The search is for a crystal among 14 crystals that contain zirconium whose mean nearest-neighbour distance is 1.835 Å within 0.040 Å. Calculations with revTPSS in VASP 6.6.1 are done for one candidate at a time. The known values of mean atomic mass for all candidates are given in the following table.

| candidate | structure | mean atomic mass (u) |
|---|---|---|
| ZrSiO4 | Cmmm | 31 |
| ZrNbN2 | P4/mmm | 53 |
| ZrPtSi | half-Heusler | 105 |
| ZrSnPb2O6 | R3m | 72 |
| ZrIr2MoSi2 | Pmc2_1 | 105 |
| ZrAl3 | Cu3Au type | 43 |
| ZrTiO4 | P-4m2 | 34 |
| ZrCo2 | cubic Laves | 70 |
| ZrTiSn2O6 | P4mm | 47 |
| Zr2SiGeO8 | Imm2 | 34 |
| BaSrZr2O6 | R3m | 50 |
| ZrTe | rock salt | 109 |
| ZrTe | WC type | 109 |
| ZrTi2N3 | I4/mmm | 38 |

Earlier results for crystals that contain zirconium indicate that those with a higher mean atomic mass mostly have a larger mean nearest-neighbour distance, and the choice was guided by this.

1. The first candidate is ZrTiO4, for which a mean nearest-neighbour distance of 2.003 Å is obtained.
2. The value is too high. A candidate with a lower mean atomic mass, ZrSiO4 at 31 u, was calculated next and yields 1.858 Å.

This crystal meets the tolerance and is the one that was looked for.